For W3MoO12 (P4), we search for the biaxial strain in the (100) plane at which the mean nearest-neighbour distance equals 1.8792 Å within 0.0005 Å. All runs use PET-OMat-S in UPET. The set of possible settings consists of -3, -2, -1 and 0 % and nothing in between.

We begin with 0 %. The result is 1.8680 Å. We start at the end of the available settings, and the value comes out too low. The remaining settings all lie on one side, so we take −1 % next and find 1.8728 Å. A linear estimate puts the target at about −2.3 %. The closest available setting is −2 %, which yields 1.8779 Å. The direction is right, the step too small. At −3 %, further on, we obtain 1.8792 Å. This matches the target 1.8792 Å within the tolerance, so no further run is needed. The search uses four runs.